**Locating a chosen band gap among crystals that contain aluminium**

Which of 10 crystals that contain aluminium reaches a band gap of 0.96 eV, within 0.05 eV? We answer by computing candidates in turn with revTPSS in VASP 6.6.1. For each candidate, the mean nearest-neighbour distance is known from previous calculations. These values are shown below.

```
candidate     structure  mean nearest-neighbour distance (Å)
AlGa2AsN2          P3m1                                2.023
NbAl6W           P4/mmm                                2.697
InAlSb2            P3m1                                2.715
GaAlAs2             R3m                                2.457
Ca3Al             Fm-3m                                3.424
BaHfAl2O6         I-42m                                2.019
LiAl3        Cu3Au type                                2.827
TiTaAl9Ni          Fmm2                                2.682
AlSb           wurtzite                                2.673
Al2Ga2InAs5          Cm                                2.473
```

Previous results on crystals that contain aluminium indicate that the band gap is mostly smaller where the mean nearest-neighbour distance is larger. The search relies on this trend.

1. Our first candidate, TiTaAl9Ni, yields 0.00 eV.
2. The result undershoots. A smaller mean nearest-neighbour distance should help, so we take GaAlAs2 (2.457 Å). It returns 1.16 eV.
3. A linear estimate from the last two results suggests a mean nearest-neighbour distance near 2.496 Å. The closest remaining candidate is Al2Ga2InAs5, with 2.473 Å. Its result is 0.96 eV.

It matches 0.96 eV within the tolerance. The search ends after three runs.